Using PBE in VASP 6.6.1, we calculate the estimated Vickers hardness of 12 crystals that contain indium one at a time until one reaches 3.62 GPa, within 0.10 GPa. Earlier calculations provide the bulk modulus for each of the candidates, which we collect in the table below.

| candidate | bulk modulus (GPa) |
|---|---|
| Ga2InBSb4 (P3m1) | 46.5 |
| AlInAsP (Pmm2) | 63.7 |
| InAs (Pa-3) | 47.3 |
| GaIn3N4 (P-43m) | 131.2 |
| AlInSbP (Pmm2) | 53.8 |
| Ga2InP3 (P6_3mc) | 68.3 |
| Al2InSb3 (P3m1) | 45.0 |
| AlGaInAsP2 (Pmm2) | 67.3 |
| Al2Ga3InP6 (P3m1) | 74.7 |
| Al2In2AsP3 (Cmm2) | 67.3 |
| AlGaIn2Sb4 (R3m) | 40.9 |
| AlGaIn2AsP3 (Pmm2) | 65.3 |

Since earlier results for crystals that contain indium show that a higher bulk modulus mostly comes with a higher estimated Vickers hardness, we choose the next candidate with this in mind.

We start with Al2Ga3InP6 and obtain an estimated Vickers hardness of 6.81 GPa.

The result is too high, so we pick AlGaIn2Sb4, which has a lower bulk modulus of 40.9 GPa. Its calculation gives 3.42 GPa.

On a straight line through the last two points, the target corresponds to a bulk modulus of about 42.9 GPa. We therefore take Al2InSb3, whose bulk modulus of 45.0 GPa is the closest left, and obtain 3.84 GPa.

After three runs, the search stops without finding the crystal it was meant to find. The rule behind the search and the values obtained so far place the wanted bulk modulus between 40.9 GPa and 45.0 GPa, but no remaining candidate has a bulk modulus in that range. Of the crystals computed, AlGaIn2Sb4 came closest, with 3.42 GPa.